# Locating a target value of net spin moment per atom among crystals that contain iron

We sought, among 12 crystals that contain iron, a crystal with a net spin moment per atom of 0.966 μB, within 0.070 μB. The net spin moment per atom was calculated for one candidate at a time with PBEsol in GPAW 26.7.0. Each candidate's volume per atom is already known from earlier calculations, and the values are tabulated as follows.

| candidate | volume per atom (Å³) |
|---|---|
| KBaFe4As4 (C2/m) | 18.99 |
| CdFeTeO (Pmmm) | 17.79 |
| Fe15Co (Pm-3m) | 11.00 |
| ZrFe2 (cubic Laves) | 13.90 |
| Fe2Co3Pt3 (P-4m2) | 12.64 |
| AlFeRe2 (Pmmm) | 13.39 |
| TiFeO3 (R3c) | 10.17 |
| FeCo3 (P4/mmm) | 10.73 |
| Fe5Ni2Pt3 (P4/mmm) | 12.51 |
| AlFe2Ir (P4/mmm) | 12.41 |
| Mn2FeCo (Heusler) | 10.94 |
| VFe (Cmmm) | 11.61 |

Earlier results for crystals that contain iron show that those with a larger volume per atom mostly have a smaller net spin moment per atom, and this trend was used to guide the choice of candidates.

The first calculation, for Mn2FeCo, yields a net spin moment per atom of 1.729 μB.

As the result exceeds the target, we turned to AlFeRe2, whose volume per atom is larger (13.39 Å³). The calculated value is 0.200 μB.

The last two results, connected by a straight line, point to a volume per atom of around 12.16 Å³. Of those remaining, AlFe2Ir lies nearest at 12.41 Å³ and yields 1.010 μB.

Its value matches the target of 0.966 μB within the tolerance, so this is the crystal being looked for.